### Finding a crystal with a chosen band gap among crystals that contain oxygen

The task is to find, among 11 crystals that contain oxygen, one whose band gap is 4.9 eV to within 0.2 eV. Each candidate is calculated in turn with PBE+D3 in CP2K. A relaxation with PBE preceded these calculations and provided the crystal structures.

We already know the mean atomic mass of all candidates:

| candidate | structure | mean atomic mass (u) |
|---|---|---|
| Ge2N2O | Cmc2_1 | 38 |
| NaInO2 | R-3m | 42 |
| SnSiO4 | C2 | 35 |
| BaMgC2O6 | R-3m | 28 |
| CaGa4O7 | C2/c | 36 |
| SiO2 | P4_12_12 | 20 |
| Mg2ZnCdO4 | Imm2 | 36 |
| AlBiO3 | R-3c | 57 |
| SiGeSn2O8 | P3 | 39 |
| CdSnO3 | R-3 | 56 |
| SnO2 | I4/m | 50 |

We can be guided by a trend seen before in crystals that contain oxygen: those with a higher mean atomic mass mostly have a smaller band gap. Starting with AlBiO3, we find a band gap of 2.3 eV. We are below the target, so we move to CaGa4O7, with a lower mean atomic mass of 36 u. Its result is 2.5 eV. The result is below the target. The next candidate should have a lower mean atomic mass, so we take SiO2 (20 u) and obtain 5.5 eV. Since the value is too high, we look for a higher mean atomic mass. BaMgC2O6, at 28 u, gives 4.1 eV. Let us take stock. The rule behind the search, applied to the results we have, says the wanted crystal should have a mean atomic mass from 20 u to 28 u. Checking the untried candidates shows that none has a value there. The search therefore finishes without a match, and the closest result is still SiO2's, at 5.5 eV.